Target: an electron affinity of 3.26 eV, within 0.10 eV, among 10 films that contain silicon. Each candidate is calculated in turn with HSE06 in the unnamed code. Prior to the calculations, each structure was relaxed with PBEsol. Below are the candidates with their band gap, obtained in earlier calculations.

```
candidate           crystal structure                     film  band gap (eV)
HfSiC2(11-20)                       –  10 Å, Hf at the surface          1.485
Hg5Si2Ge3S5(11-20)                  –   9 Å, Si at the surface          0.872
SiC(10-10)                   wurtzite         13.3 Å, H-capped          3.543
Mg2SiSnN4(100)                    I-4                   11.8 Å          0.580
Sc2TiSiO7(010)                     Cm                   13.0 Å          5.644
TiSiN2O(010)                       Cc                    5.8 Å          3.145
Si2Ge(11-20)                     P3m1          7.8 Å, H-capped          1.846
CdCu2SiTe4(100)                 I-42m                   12.2 Å          1.025
SiO2(100)                    P4_12_12                    7.5 Å          7.579
Ti2Ni2SiGe(110)                     –   8 Å, Si at the surface          0.431
```

Earlier results for films that contain silicon show that those with a larger band gap mostly have a smaller electron affinity. This guides the choice of candidates.

Run 1: SiC(10-10), with 1.99 eV.

With the result too low, the search moves to CdCu2SiTe4(100), whose band gap is 1.025 eV, a smaller value. It yields 4.70 eV.

Drawing a straight line through the last two points places the target near a band gap of 2.363 eV. Si2Ge(11-20) (1.846 eV) is nearest among those left and gives 3.21 eV.

Since this crystal fits, the search stops after three runs.